# Pressure as a handle on the mean nearest-neighbour distance of NaBiO2 (P4mm)

The question is at which pressure the mean nearest-neighbour distance of NaBiO2 (P4mm) reaches 2.252 Å, within 0.001 Å. I answered it with PBE calculations in VASP 6.6.1. Only 0, 2.5, 5 and 7.5 GPa are available as settings for the runs, so intermediate values can't be checked directly.

Starting at 0 GPa, the result is 2.254 Å.

The current value is too high, and pressure usually brings the atoms closer together. That makes 2.5 GPa the sensible next step. It gave 2.251 Å.

This one is inside the tolerance, which ends the search.